**Matching a required effective hole mass within a set of crystals that contain lead**

The objective was an effective hole mass of 0.13 mₑ, within 0.02 mₑ, from one of 10 crystals that contain lead. Candidates were calculated one after another in VASP with PBE. Structural relaxation had been done separately, with PBEsol. The table below records the band gap of each candidate, as obtained in earlier calculations.

```
candidate,structure,band gap (eV)
TiSnPb2O6,Fm-3m,2.6
BaZr2PbO6,Pmm2,3.4
TiSnPb2O6,R3m,2.6
ZrPbSeO2,P4/mmm,1.0
TaAlPb2O6,P4/mmm,1.5
CdPb6Se7,R-3m,0.3
Zr2Pb3O7,I4/mmm,2.1
TiSnPb2O6,Pmm2,2.2
ZrSn2PbO6,Fm-3m,1.8
HgPbSeS,P3m1,0.5
```

For crystals that contain lead, earlier results indicated that the effective hole mass was mostly larger where the band gap was larger. The search made use of this.

The first candidate was ZrSn2PbO6, with an effective hole mass of 0.47 mₑ.

To bring the value down, a smaller band gap was needed. CdPb6Se7, at 0.3 eV, was calculated and returned 0.14 mₑ.

The requirement was met, and no further crystals were examined.